### On the strain along [11-20] under uniaxial stress needed for a given Fermi velocity in CrNiTe2 (P-3m1)

For CrNiTe2 (P-3m1), the aim is a Fermi velocity of 3.933 ×10⁵ m/s, within 0.006 ×10⁵ m/s, and the strain along [11-20] under uniaxial stress needed for it is sought through calculations with PBE in GPAW. The structures used here had been relaxed beforehand with PBEsol. Runs could be performed at -3, -1.5, 0, +1.5 and +3 % and at no other settings.

The first run, at −1.5 %, gives 3.949 ×10⁵ m/s. With the result too high and no direction yet known, a second run is made at −3 %, giving 3.973 ×10⁵ m/s. Drawing a straight line through the last two results puts the target near −0.5 %, so the next run is at 0 %, the closest setting available. It gives 3.918 ×10⁵ m/s. Between −1.5 % and 0 %, which are neighbours among the available settings, the target of 3.933 ×10⁵ m/s is crossed, yet both results miss the tolerance. Of these, 0 % comes closest at 3.918 ×10⁵ m/s. Linear interpolation places the target near −0.7 %.

The runs described above are collected in the table below, in the order in which they were carried out.

```
strain (%)	mean Fermi velocity (×10⁵ m/s)
-1.5	3.949
-3	3.973
0	3.918
```